**Finding the right biaxial strain in the (0001) plane for a target strain normal to the plane of GaAs (wurtzite)**

The question here: at what biaxial strain in the (0001) plane does the strain normal to the plane of GaAs (wurtzite) reach -0.3 %, within 0.1 %? We answer it with PBEsol calculations in VASP. In this set of calculations, runs are possible at -1.5, -0.75, +0.75 and +1.5 % and nowhere in between.

At -1.5 %, the first result is 0.6 %.

The current value is too high. From physics, a crystal that is stretched in a plane usually gets thinner across it, so the search moves on to +0.75 %. The result is -0.3 %. That meets the target, so we stop after two runs.